### Finding a crystal with the wanted minimum direct gap among crystals of space group R3m

We have 12 crystals of space group R3m and want the one whose minimum direct gap is 2.339 eV, give or take 0.080 eV. Using PW91 in VASP 6.6.1, we compute the minimum direct gap candidate by candidate. For the structures, we relied on a prior relaxation with PBE. Each candidate's mean atomic mass is known in advance, and the table lists it.

```
candidate,mean atomic mass (u)
Si4SnC5,29
SnPbO2,89
SrSnO2,60
HfSiC2,58
AlInP2,51
MgPb4Te2Se3,135
BaHfNCl,91
CaSnO2,48
Ga2CS,46
SrZrO3,45
ZnCdTe2,108
BaSnO2,72
```

Earlier results for crystals of space group R3m show that those with a higher mean atomic mass mostly have a smaller minimum direct gap. We use this to guide the choice.

Starting with Si4SnC5, we get 2.586 eV.

Too high, so we move to a higher mean atomic mass and try SrZrO3 (45 u), which gives 3.828 eV.

SrZrO3 does not follow the rule of thumb, as its result lies further from the target. So the mean atomic mass alone does not settle it, and we continue. Since the result is above the target, we pick SnPbO2, with a higher mean atomic mass of 89 u. Result: 1.321 eV.

The last two results, joined by a straight line, suggest a mean atomic mass of about 71 u. Nearest among the rest is BaSnO2 with 72 u, and it comes out at 2.386 eV.

That is within the tolerance, so the search is over.